This search goes through 12 crystals that contain antimony to find one with a bulk modulus of 63.3 GPa within 4.0 GPa. The calculations use PBEsol in the unnamed plane-wave code, one crystal at a time.

The table below gives the volume per atom of the candidates, as obtained in earlier calculations.

\begin{tabular}{lrr}
\hline
candidate & structure & volume per atom (Å³) \\
\hline
Al3SbAsP & Imm2 & 23.93 \\
NaSbSe2 & R-3m & 25.33 \\
Ga6SbAs5 & P3m1 & 23.64 \\
Al6SbAs5 & P3m1 & 23.83 \\
AlGaSbP & Pmm2 & 24.28 \\
AlInSbN & P3m1 & 21.30 \\
LuY3Ni4Sb4 & P-43m & 20.32 \\
InAu2SnSb & P3m1 & 23.86 \\
Nb5SbO6 & I4/mmm & 12.99 \\
Y3Sb2S & P-3m1 & 25.72 \\
ScIrSb & P-62m & 18.61 \\
GaAuPdSb & P3m1 & 19.46 \\
\hline
\end{tabular}

Since earlier results for crystals that contain antimony show that a larger volume per atom mostly goes with a lower bulk modulus, the volume per atom serves as a guide in this search. A first calculation, for GaAuPdSb, yields 112.4 GPa. This is too high, so a crystal with a larger volume per atom is next: Ga6SbAs5, whose volume per atom is 23.64 Å³. It gives 64.8 GPa. This crystal is the one sought, and the search ends with two runs in total.